Locating a crystal of required minimum direct gap among crystals of three elements

Among 11 crystals of three elements we look for a crystal whose minimum direct gap is 1.399 eV to within 0.100 eV. Each candidate is calculated separately with LDA, using CP2K 2026.2. All calculations used structures previously relaxed with PBE.

Known mean atomic masses of the candidates:

| candidate | structure | mean atomic mass (u) |
|---|---|---|
| Mg7ZnO8 | P2/m | 23 |
| TiMnO3 | R-3 | 30 |
| PbAs2S4 | Pnma | 69 |
| ScIn3O6 | P-3m1 | 49 |
| Sc4GaN5 | C2/m | 32 |
| NaVO3 | C2/c | 24 |
| Ga3InN4 | R3m | 48 |
| KAlO2 | Fd-3m | 25 |
| Cs3ICl2 | P-6m2 | 99 |
| ZrSi5N8 | R-3m | 25 |
| Cr2SiO4 | Fddd | 28 |

For crystals of three elements, earlier results suggest that a higher mean atomic mass usually comes with a smaller minimum direct gap, so the choice follows that trend.

The calculation for Cr2SiO4, the first candidate, gives a minimum direct gap of 1.514 eV. The result is above the target. The next candidate should have a higher mean atomic mass, and TiMnO3 (mean atomic mass 30 u) gives 1.429 eV. With a result this close to 1.399 eV, this crystal is the one looked for, and the search is complete.